At which biaxial strain in the (0001) plane does the strain normal to the plane of Ge (P6_3/mmc) come to -0.370 %, within 0.070 %? Calculations with PBEsol in VASP 6.6.1 are used to answer this. Runs can be performed at -2.4, -1.2, +1.2 and +2.4 %, and at no other setting.

The first run, at -1.2 %, gives 0.428 %.

It is known that a crystal that is stretched in a plane usually gets thinner across it. As the value was too high, the search moved to +1.2 %, and the result was -0.366 %. This is within the tolerance, and the search was stopped after two runs.